### Transverse strain of RuSnPb2O6 (I4/m) as a function of strain along [001] under uniaxial stress

At which strain along [001] under uniaxial stress does the transverse strain of RuSnPb2O6 (I4/m) equal 0.56 %, within 0.05 %? PBEsol calculations in Quantum ESPRESSO are used to answer this. Runs are available at -1.6, -0.8, +0.8 and +1.6 % and at no intermediate or further settings.

The run at +1.6 % is the first and gives -0.51 %. Because a crystal that is stretched in one direction usually shrinks across it, a value that is too low indicates which side to search. The next setting was -0.8 %, and the result was 0.27 %. A linear estimate based on the last two runs gives -1.69 %. This is rounded to the nearest available setting, -1.6 %, which gives 0.54 %. This is within the tolerance, so the search ends after three runs.